The electron affinity of GaAlAs2 (R3m) as a function of thickness of a film with (11-20) faces

For GaAlAs2 (R3m), the thickness of a film with (11-20) faces is sought at which the electron affinity equals 4.219 eV to within 0.020 eV. The calculations employ PBEsol and were run in VASP 6.6.1. The available settings are limited to 4, 8, 12 and 16 Å, and calculations at intermediate values are not possible.

The initial run was made at 12 Å and produced 4.280 eV.

This value is too high, and a single run does not show in which direction to proceed. A second run was therefore made at 4 Å, giving 3.788 eV.

The target is bracketed by the runs at 4 Å and 12 Å. An intermediate setting, 8 Å, gives 4.209 eV.

The search is therefore complete, having required three runs in total.